# Selecting one of the crystals of space group P3m1 by its Young's modulus

One at a time, candidates from 16 crystals of space group P3m1 are calculated with PBEsol in GPAW 26.7.0, until one shows a Young's modulus of 102.45 GPa within 5.00 GPa. The following values of formation energy come from earlier calculations on the candidates.

| candidate | formation energy (eV/atom) |
|---|---|
| CuAsS2 | -0.18 |
| Si2PbC3 | 0.53 |
| MgCdHgTe3 | -0.45 |
| BeCd2Se3 | -0.55 |
| ZrGeC2 | 0.24 |
| GaAlAs2 | -0.36 |
| TiTaMo | -0.09 |
| SrZnCdAs2 | -0.60 |
| Zn3Cd3Se5S | -0.60 |
| MgZn2SeS2 | -0.96 |
| Ge3Sn2C | 0.41 |
| MgZnSeS | -1.04 |
| Mg2Hg2SeS3 | -0.79 |
| MgHgS2 | -0.82 |
| AlGaBAs3 | -0.06 |
| ScInO3 | -2.52 |

For crystals of space group P3m1, earlier results suggest that the Young's modulus is mostly higher where the formation energy is higher. The choice of candidates follows this trend.

Starting with SrZnCdAs2, the Young's modulus comes out at 66.23 GPa. Since the value is too low, the search turns to a higher formation energy, choosing CuAsS2 (-0.18 eV/atom). It gives 101.27 GPa. This is the crystal the search was looking for, found after two runs.